# Looking through crystals that contain tantalum for the right formation energy

The task here is to pick out, from 13 crystals that contain tantalum, one with a formation energy of -0.87 eV/atom to within 0.10 eV/atom. The formation energy is calculated one crystal after another, using MACE-MPA-0 in MACE.

From earlier calculations, the mean nearest-neighbour distance of each candidate is already known:

| candidate | mean nearest-neighbour distance (Å) |
|---|---|
| TiTaAl9W (Fmm2) | 2.6440 |
| Ti3TaZn2Si2 (Fmm2) | 2.7224 |
| ZrTa2CN2 (Pm) | 2.1008 |
| Ta3NbRh12 (Im-3m) | 2.7601 |
| TaMo3N4 (P-3m1) | 2.1719 |
| Zr2Ta3C5 (R-3m) | 2.2634 |
| TaNbCo6 (Fm-3m) | 2.5825 |
| KLuTaAlO6 (P4mm) | 2.0595 |
| ScTaSn2O6 (Pmm2) | 2.0165 |
| Ta2NbAl9 (C2/m) | 2.6628 |
| ScHfTaO6 (P4_2nm) | 2.0297 |
| LuTaO4 (C2/c) | 1.9676 |
| Ta2WN3 (P-6) | 2.0478 |

Among crystals that contain tantalum, a larger mean nearest-neighbour distance has mostly gone with a higher formation energy in earlier results, so the search uses that as a guide.

First candidate: Ti3TaZn2Si2. Its formation energy comes out at -0.37 eV/atom.

Too high. Going to a smaller mean nearest-neighbour distance, I picked TaNbCo6 (2.5825 Å), which gives -0.19 eV/atom.

With TaNbCo6, the result moved off target despite its mean nearest-neighbour distance. The search goes on. Since the result is above the target, we look for a smaller mean nearest-neighbour distance. Zr2Ta3C5, at 2.2634 Å, gives -0.76 eV/atom.

A linear estimate from the two most recent results suggests a mean nearest-neighbour distance of approximately 2.2018 Å. The nearest remaining candidate is TaMo3N4, with 2.1719 Å, which yields -0.54 eV/atom.

Against the rule of thumb, TaMo3N4 moved away from the target. Mean nearest-neighbour distance is a guide, not the whole story. Since the value is above the target, KLuTaAlO6 follows, its mean nearest-neighbour distance of 2.0595 Å being smaller. It returns -3.01 eV/atom.

The last two results, joined by a straight line, point to a mean nearest-neighbour distance of about 2.1569 Å. Among the candidates left, ZrTa2CN2 is nearest, with 2.1008 Å, and gives -0.86 eV/atom.

This crystal fits the target of -0.87 eV/atom. The search ends here.